Our goal is a volume per atom of 12.049 Å³ for Al2Ni5Pt (R-3m), within 0.020 Å³, and the setting we can change is the pressure. We find it by running EAM calculations in LAMMPS. To answer this, we work with a short list of settings: 0, 2, 4 and 6 GPa. No other settings can be used for the runs.

We begin at 2 GPa. This first run gives 12.217 Å³. The value so far is too high. We know that pressure lowers the volume per atom, so the next setting should lie on the side this points to. We try 6 GPa, which gives 11.920 Å³.

If we draw a straight line through the last two results, it meets the target at roughly 4.3 GPa. We take the closest available setting, 4 GPa, and get 12.063 Å³. Because this is within the tolerance, the search is finished after three runs.